# Adjusting biaxial strain in the (10-10) plane to reach a target strain normal to the plane in HfSiGe4N8 (R3m)

Target for this search: a strain normal to the plane of −1.15 % for HfSiGe4N8 (R3m), within 0.10 %, set by choosing the biaxial strain in the (10-10) plane. The runs are done with r2SCAN in VASP. At present, the calculations can be carried out at -1.6, -0.8, +0.8 and +1.6 % only.

The search begins at +0.8 %, which gives −0.55 %. Our value at this stage is too high, and a crystal that is stretched in a plane usually gets thinner across it. The next setting is therefore +1.6 %, with a result of −1.08 %. That is close enough to −1.15 %, and the search stops after two runs.